Calculations with mBJ in VASP, done one candidate at a time, were used to find which of 13 crystals of space group Cm has a minimum direct gap of 3.39 eV, within 0.20 eV. Structures were not relaxed at this level but taken from a PBE relaxation. Candidates with their known mean atomic mass:

| candidate | mean atomic mass (u) |
|---|---|
| GaAl3N4 | 25.8 |
| Ge2Sb2S5 | 61.0 |
| GeSnTeS | 87.8 |
| Al3InO6 | 29.2 |
| GeSnO3 | 47.9 |
| Ga3AlN4 | 36.5 |
| ZnCd2Te3 | 112.2 |
| Al4SbAsP2 | 45.8 |
| ZrSiN2O | 32.7 |
| Zn4Se3S | 66.3 |
| Y3AlO6 | 39.0 |
| ScAlGaInO6 | 35.2 |
| Mg2SiGeO6 | 24.5 |

In crystals of space group Cm, the mean atomic mass and minimum direct gap have mostly moved in opposite directions in earlier results: a higher mean atomic mass, a smaller minimum direct gap. That is used to pick the next candidate.

1. Starting with Al4SbAsP2, the minimum direct gap comes out as 1.55 eV.
2. Since the value is too low, a lower mean atomic mass is needed. GaAl3N4, with 25.8 u, gives 4.49 eV.
3. From a straight-line estimate the target should lie at a mean atomic mass of about 33.3 u. Next is ZrSiN2O (32.7 u), giving 3.85 eV.
4. A linear estimate through the last two runs gives about 37.7 u in mean atomic mass. The closest candidate not yet run is Ga3AlN4, at 36.5 u. It gives 3.37 eV.

This crystal meets the target within the tolerance. Total: four runs.